A prescribed density for Nb2Se3 (P2_1/m) and the biaxial strain in the (001) plane required to reach it

The aim is to find the biaxial strain in the (001) plane that brings the density of Nb2Se3 (P2_1/m) to 6.95 g/cm³, within 0.01 g/cm³. This is done by a sequence of calculations with r2SCAN in VASP. The settings open to calculation are restricted to -1.5, -1, -0.5 and 0 %.

The first run, at -1 %, gives 6.90 g/cm³.

Because the current result is too low and stretching a crystal usually lowers its density, the search proceeds to -1.5 %. The value found there is 6.95 g/cm³.

This value lies within the tolerance of the target, so the search is concluded after two runs.